For In6GeS (P-6m2), the aim is a density of 5.300 g/cm³ within 0.020 g/cm³. The pressure is varied, and each setting is calculated with PBE in VASP 6.6.1. Only the settings 0, 0.5, 1, 1.5 and 2 GPa were available for the runs.

We begin at 1 GPa, which yields 5.353 g/cm³. Because pressure raises the density, a result that is too high tells us which side of the range to try next. We therefore choose 0 GPa and obtain 5.166 g/cm³. Drawing a straight line through the two most recent points gives roughly 0.72 GPa for the target. The closest setting we can use is 0.5 GPa, and it yields 5.262 g/cm³. Between 0.5 GPa and 1 GPa the result passes the target of 5.300 g/cm³, but neither of these neighbouring settings lands within the tolerance. The best available result is 5.262 g/cm³, from 0.5 GPa. Linear interpolation places the target at roughly 0.71 GPa.